### GaN (wurtzite): band gap against biaxial strain in the (0001) plane

We look for the biaxial strain in the (0001) plane that brings the band gap of GaN (wurtzite) to 1.592 eV. A deviation of 0.007 eV is allowed. The method is PBE, in CP2K. We can run the calculation at -1, -0.5, 0, +0.5 and +1 % only.

The first run is at 0 %. It gives 1.621 eV.

The value is above the target. The direction is not yet known. A second run at -0.5 % gives 1.647 eV.

Draw a straight line through the last two results. It meets the target near +0.56 %. So the next run is at +0.5 %, which gives 1.588 eV.

This meets the target 1.592 eV. No further runs are needed.